Screening of crystals of space group P4/mmm for a target maximum zone-centre phonon frequency without LO shift

Which of 10 crystals of space group P4/mmm has a maximum zone-centre phonon frequency without LO shift of 576.38 cm⁻¹, to within 20.00 cm⁻¹, is determined by calculating one candidate after another with MACE-MPA-0 in MACE.

The mean atomic mass of each candidate is already known and is listed in the following table.

| candidate | mean atomic mass (u) |
|---|---|
| La2VFeO6 | 48.06 |
| MnCoNi6 | 58.25 |
| CaMgV2P4 | 36.27 |
| KGdSn2O6 | 52.98 |
| Sr3Hf2TaO9 | 62.99 |
| LiInSe | 66.91 |
| TiVGe2 | 61.02 |
| Fe4Co3Pt | 74.41 |
| CoRuMo2 | 87.98 |
| Ba3ZrRu2O9 | 56.62 |

Candidates were chosen with reference to earlier results for crystals of space group P4/mmm, which show that a higher mean atomic mass mostly goes with a lower maximum zone-centre phonon frequency without LO shift.

For LiInSe, the first candidate, the maximum zone-centre phonon frequency without LO shift is calculated to be 282.46 cm⁻¹.

This result is too low, so a crystal with a lower mean atomic mass is taken next: La2VFeO6, with a mean atomic mass of 48.06 u. It gives 590.36 cm⁻¹.

This crystal is thus the one sought, and no further candidates were calculated. In total, two runs were made.